Matching a wanted band gap within crystals that contain tin

Using revPBE in Quantum ESPRESSO, we calculate the band gap of 8 crystals that contain tin one after the other until one of them comes within 0.090 eV of 2.355 eV. The crystal structures had been relaxed with r2SCAN before these calculations. Each candidate's mean atomic mass is already available and is shown in the table.

\begin{tabular}{lrr}
\hline
candidate & structure & mean atomic mass (u) \\
\hline
SnSiO4 & P2\_1/c & 35.13 \\
SnSiO4 & F-43m & 35.13 \\
NaLaSn2O6 & Fm-3m & 49.53 \\
CuSn & R-3m & 91.13 \\
SnSiO4 & Cmmm & 35.13 \\
SiGeSn2O8 & Immm & 38.84 \\
GeSnO4 & Cmmm & 42.56 \\
Sn2TeS & P4/mmm & 99.27 \\
\hline
\end{tabular}

In crystals that contain tin, as earlier results show, the band gap mostly decreases as the mean atomic mass becomes higher. This served as our guide in the search. We start with SiGeSn2O8, which gives 1.685 eV. Since the value is too low, the next choice is SnSiO4 (P2_1/c), with a lower mean atomic mass of 35.13 u. Its result is 2.310 eV. This crystal therefore meets the requirement, which completes the search after two runs.